# Searching crystals of space group R-3 for a target band gap

We want to find, among 9 crystals of space group R-3, one with a band gap of 0.9 eV give or take 0.1 eV. Each candidate is calculated in turn using VASP with rev-vdW-DF2.

For reference, the candidates and their mean nearest-neighbour distances from earlier calculations are:

| candidate | mean nearest-neighbour distance (Å) |
|---|---|
| VSn2Se6 | 2.562 |
| Se | 2.445 |
| Ge2O3 | 1.925 |
| AlPSe3 | 2.420 |
| SiSbS3 | 2.287 |
| CrSiSe3 | 2.355 |
| SnPS3 | 2.227 |
| CrGeTe3 | 2.610 |
| NiPTe3 | 2.520 |

The search draws on a trend seen in earlier results for crystals of space group R-3: a larger mean nearest-neighbour distance mostly comes with a smaller band gap.

1. The first candidate is SnPS3, and its band gap comes out at 1.5 eV.
2. Too high, so we pick a candidate with a larger mean nearest-neighbour distance. CrSiSe3 has 2.355 Å and gives 0.7 eV.
3. Drawing a straight line through the two latest results, we expect the target near a mean nearest-neighbour distance of 2.323 Å. The closest remaining candidate is SiSbS3 (2.287 Å), which gives 0.8 eV.

This is the crystal we were looking for, and the search ends here.